**Which strain along a shortest lattice vector under uniaxial stress yields the wanted electron affinity in Sb2Te3 (single layer)**

At what strain along a shortest lattice vector under uniaxial stress does the electron affinity of Sb2Te3 (single layer) reach 4.28 eV, within 0.01 eV? Calculations with PBE in VASP answer this. The available settings are -1.6, -0.8, 0, +0.8 and +1.6 %. No others can be computed.

At 0 %, the result is 4.35 eV.

That is too high. One run does not show which way to go, so we try -1.6 %. This gives 4.28 eV. Close enough to the target of 4.28 eV. The search ends after two runs.